Which biaxial strain in its plane gives HfTaSn2S8 (single layer) a work function of 5.990 eV within 0.008 eV? Calculations with LDA in SIESTA 5.4.2 answer this. The accessible settings are limited to -1.5, -0.75, 0, +0.75 and +1.5 %.

The first run, at +1.5 %, gives 6.068 eV. Too high a value from the first run, made at the outermost setting, leaves one side to search. Running 0 % next yields 5.989 eV.

That matches the target of 5.990 eV within the tolerance, and the search stops here. Between the runs, interpolation gives about +0.019 % for exactly 5.990 eV.